# Screening crystals with the rock-salt structure for a given elastic constant C12

An elastic constant C12 of 105.20 GPa, within 4.00 GPa, is the target. The 11 candidates are crystals with the rock-salt structure, and each is calculated individually with SevenNet-l3i5 in SevenNet. For each candidate, the mean nearest-neighbour distance is available from earlier calculations. The table that follows gives these values.

| candidate | mean nearest-neighbour distance (Å) |
|---|---|
| YN | 2.460 |
| NaCl | 2.846 |
| ZrSi | 2.709 |
| NbP | 2.540 |
| HfN | 2.269 |
| SrS | 3.031 |
| PbS | 3.004 |
| MgS | 2.614 |
| InC | 2.421 |
| ZrC | 2.362 |
| SnS | 2.922 |

Within crystals with the rock-salt structure, earlier results show a trend. Those whose mean nearest-neighbour distance is larger mostly have an elastic constant C12 that is lower. This trend guides which candidate is taken next.

The first candidate, YN, gives 90.14 GPa. Being below the target, this calls for a candidate with a smaller mean nearest-neighbour distance. ZrC, at 2.362 Å, gives 106.77 GPa. The result meets the target of 105.20 GPa within the tolerance. This crystal is the one sought, and the search ends after two runs.